# Selecting from crystals of two elements by their maximum zone-centre phonon frequencies without LO shift

The aim of this search is to find which of 10 crystals of two elements has a maximum zone-centre phonon frequency without LO shift of 831.56 cm⁻¹, within 20.00 cm⁻¹. The maximum zone-centre phonon frequency without LO shift is calculated with SCAN in VASP for one candidate at a time. For each candidate, the mean nearest-neighbour distance is already known from earlier calculations. These values are listed below.

```
candidate	structure	mean nearest-neighbour distance (Å)
HgS	zinc blende	2.556
BeSe	zinc blende	2.232
MgS	zinc blende	2.443
BP	wurtzite	1.953
AlAs	wurtzite	2.453
SnP	rock salt	2.778
InS	rock salt	2.812
GeSn	wurtzite	2.650
Ge5C3	P-43m	2.092
HgTe	zinc blende	2.810
```

For crystals of two elements, it is known from earlier results that the mean nearest-neighbour distance and the maximum zone-centre phonon frequency without LO shift mostly move in opposite directions: those with a larger mean nearest-neighbour distance tend to have a lower maximum zone-centre phonon frequency without LO shift. This served as a guide in choosing. The first calculation is made for InS and gives 96.10 cm⁻¹. With the result too low, BP is chosen next for its smaller mean nearest-neighbour distance of 1.953 Å. It gives 822.14 cm⁻¹. This value meets the target within the tolerance, so this crystal is the one being looked for.